**Screening crystals that contain calcium for a target volume per atom**

The question is which of 13 crystals that contain calcium has a volume per atom of 25.27 Å³, to within 0.60 Å³. Candidates are calculated one after the other with PBE in VASP.

The candidates and their known mean atomic masses are listed below.

```
candidate     structure  mean atomic mass (u)
Ca2AlO            P-4m2                 30.78
CaPtCl4          P6/mmm                 62.83
CsCaF4           P4/mmm                 41.50
Ca2Ge3            P-3m1                 59.61
Ca2C       antifluorite                 30.72
CaAl4O            F-43m                 27.33
Ca2PTe             R-3m                 59.68
Ca3P         Cu3Au type                 37.80
Ca3Ni          P6_3/mmc                 44.73
CaH3               P6mm                 10.78
KCa                R-3m                 39.59
CaF         zinc blende                 29.54
SrCaI2           P4/mmm                 95.37
```

Among crystals that contain calcium, the mean atomic mass and the volume per atom mostly rise together, according to earlier results. The search uses this relation.

CaF is calculated first. The result is 22.16 Å³. Too low a value calls for a higher mean atomic mass. The candidate Ca3P, with 37.80 u, is calculated next and gives 27.08 Å³. A straight line through the last two results puts the target at a mean atomic mass of about 34.76 u. Of the remaining candidates, Ca2AlO comes nearest, with 30.78 u. It gives 25.13 Å³. This is the crystal that was looked for. No further candidate needs to be examined.